# Tuning the volume per atom of ZnS (wurtzite) by biaxial strain in the (10-10) plane

The biaxial strain in the (10-10) plane is varied until the calculated volume per atom of ZnS (wurtzite) comes within 0.04 Å³ of 20.48 Å³. All runs use PET-OMat-S in UPET. The admissible settings for a run are limited to -1, 0, +1 and +2 %.

A first calculation at 0 % gives a value of 20.23 Å³. At this stage the result was too low. It is known that stretching a crystal usually gives it more volume. Accordingly, the search moved to +1 %, where the calculated value was 20.47 Å³. This satisfies the tolerance. In total the search comprised two runs.